The question here is at which biaxial strain in the (0001) plane the density of CaZn2 (P6/mmm) reaches 4.227 g/cm³, within 0.009 g/cm³. We answer it with MACE-MPA-0 calculations in MACE 0.3.16. The available settings are limited to -2, -1, 0, +1 and +2 %.

The first run, at -2 %, gives 4.364 g/cm³. Our current value is too high, and stretching a crystal usually lowers its density. The search therefore moves to -1 %, which gives 4.326 g/cm³. The last two runs, joined by a straight line, put the target at roughly +1.6 %. At +2 %, the closest setting to that, the result is 4.199 g/cm³. A linear estimate from the last two runs points to about +1.3 %. The nearest setting we can use is +1 %, and it gives 4.243 g/cm³. No setting reaches the target. The settings +1 % and +2 % are neighbours, and the target of 4.227 g/cm³ lies between their results, but neither result is within the tolerance. The closer one is +1 %, with 4.243 g/cm³. A straight line between the two results would reach the target at about +1.4 %.

The following table gathers every run described so far, listed in the order they were made.

```
strain (%)  density (g/cm³)
-2                    4.364
-1                    4.326
2                     4.199
1                     4.243
```